To find the biaxial strain in the (11-20) plane for which the minimum direct gap of AlN (wurtzite) equals 4.52 eV within 0.01 eV, we run a series of rMS-RPBEl calculations in VASP. Runs are only possible at the following settings: -2.4, -1.6, -0.8 and 0 %.

Our first run is at -0.8 % and gives 4.44 eV. The result lies below the target. To learn which way to go, we add a run at 0 %, which gives 4.38 eV. A straight line through the last two runs reaches the target at about -1.87 %. The nearest available setting is -1.6 %, which gives 4.49 eV. A linear estimate from the last two results puts the target near -2.04 %. We therefore run at -2.4 %, the closest available setting, and obtain 4.52 eV. The result falls within the tolerance, which completes the search in four runs.